The band gap of crystals of space group R32: finding a match to a target

Among 13 crystals of space group R32, one with a band gap of 2.285 eV, within 0.100 eV, is sought. Candidates are calculated one at a time with PBE in FLEUR MaX-R8.1. The crystal structures come from an earlier relaxation with r2SCAN. For all candidates the mean atomic mass is known beforehand:

```
candidate	mean atomic mass (u)
TaNb2N3	68.13
TaW2N3	98.44
BaTiAl2O6	33.52
Ta2NbN3	82.80
ScInO3	41.55
CaHfAl2O6	36.85
Ti2TaN3	53.12
CaTiAl2O6	23.79
Mg5Pb	54.79
CaZrAl2O6	28.13
SrTiAl2O6	28.54
Mg5Au	53.08
KNb2CuO6	38.45
```

In earlier results for crystals of space group R32, mean atomic mass and band gap mostly move in opposite directions, a higher mean atomic mass coming with lower values of band gap. The next candidate is chosen accordingly.

1. The search starts with KNb2CuO6: 0.308 eV.
2. That is too low, so a crystal with a lower mean atomic mass comes next: CaTiAl2O6, with 23.79 u. It gives 2.222 eV.

This crystal is the one looked for, found after two runs.